**Si (diamond): finding the share of Si replaced by C that gives the wanted mean nearest-neighbour distance**

At what share of Si replaced by C does the mean nearest-neighbour distance of Si (diamond) reach 1.7457 Å, within 0.0400 Å? We answer this with PET-OMat-S calculations in UPET. Pick from 0, 37.5, 62.5, 87.5 and 100 %. Those are the only settings we can run.

At 0 %, the first run gives 2.3672 Å. Since the first setting was at the end of the list and gave a value that is too high, the remaining settings all lie on one side. We take 62.5 %. The result is 1.7430 Å. That falls within the tolerance. We are done after two runs.